Which of 8 crystals that contain sulfur has an effective hole mass of 0.229 mₑ, within 0.020 mₑ? To find out, I calculated the effective hole mass with r2SCAN in the unnamed code for one candidate after another. The structures used here had already been relaxed with PBE+D3(BJ). Here are the candidates with their minimum direct gap, as found in earlier calculations:

| candidate | structure | minimum direct gap (eV) |
|---|---|---|
| In2SeS | P-3m1 | 0.979 |
| Al2SeS | P-6m2 | 2.707 |
| Mo3Se2S4 | Cm | 1.234 |
| In2SeS | P-6m2 | 0.909 |
| WSeS | P-6m2 | 1.643 |
| Hf2Se3S | C2/m | 0.705 |
| WS2 | P6_3/mmc | 1.959 |
| TiSn2Se3S3 | P3m1 | 0.545 |

The choice of candidates follows earlier results for crystals that contain sulfur: there, those whose minimum direct gap is larger mostly have an effective hole mass that is larger as well.

The first candidate was WS2. Its effective hole mass came out as 0.602 mₑ.

Since the result was too high, the next candidate needed a smaller minimum direct gap. I chose Hf2Se3S, with 0.705 eV, and got 0.337 mₑ.

To bring the value down, I turned to a crystal with a smaller minimum direct gap. That was TiSn2Se3S3, at 0.545 eV, which gave 0.238 mₑ.

This crystal is the one I was looking for, so the search ends here.